This report tracks a search: we vary the biaxial strain in the (001) plane for BaSrHf2O6 (P4/mmm) until its in-plane stress reaches 4.672 GPa within 0.600 GPa, calculating with PBE in VASP 6.6.1. At present the workflow accepts just the settings -2, -1, +1 and +2 %.

At +2 %, the first calculation yields 6.607 GPa. The current value is too high, and more stretching needs more tensile stress. The next run therefore uses +1 % and returns 3.492 GPa. The search ends without a match. Settings +1 % and +2 % are neighbours and enclose 4.672 GPa, yet both miss the tolerance. Of the two, +1 % gives the closer value, 3.492 GPa, and a linear estimate places the target near +1.4 %.